**Screening crystals that contain strontium for a target formation energy**

This search covers 15 crystals that contain strontium. The target is a formation energy of −0.8705 eV/atom, with a tolerance of 0.0700 eV/atom, and I calculate the candidates singly with r2SCAN+D3(BJ) in the unnamed plane-wave code. Here are the known values of the volume per atom for the candidates, taken from earlier calculations.

| candidate | volume per atom (Å³) |
|---|---|
| SrCa3Nb2O9 (P-3m1) | 14.852 |
| Sr2HfSnO6 (I4/m) | 13.350 |
| BaSr3O8 (Immm) | 14.467 |
| BaSrZrPdO6 (F-43m) | 13.263 |
| SrCaZrTiO6 (I-4) | 12.391 |
| SrHfO3 (P4/mbm) | 13.603 |
| Sr4Bi2PN (Amm2) | 30.226 |
| BaSrHfTiO6 (Pmm2) | 13.294 |
| SrO (P6_3/mmc) | 20.091 |
| Sr5TeSe4 (I4/m) | 31.659 |
| SrZrSeO2 (P4/mmm) | 18.755 |
| SrTiO3 (R3c) | 11.826 |
| SrO2 (Cmcm) | 17.108 |
| Sr2ZrPdO6 (Fm-3m) | 12.894 |
| SrBiAsO6 (P312) | 14.063 |

Earlier results for crystals that contain strontium show that those with a larger volume per atom mostly have a higher formation energy, and I used this to guide my choice. The first candidate is SrCaZrTiO6, with a formation energy of −3.5378 eV/atom. The value is too low. So the next pick is Sr4Bi2PN, whose volume per atom is larger, at 30.226 Å³. It gives −0.8624 eV/atom. This is the crystal I was looking for, so the search ends after two runs.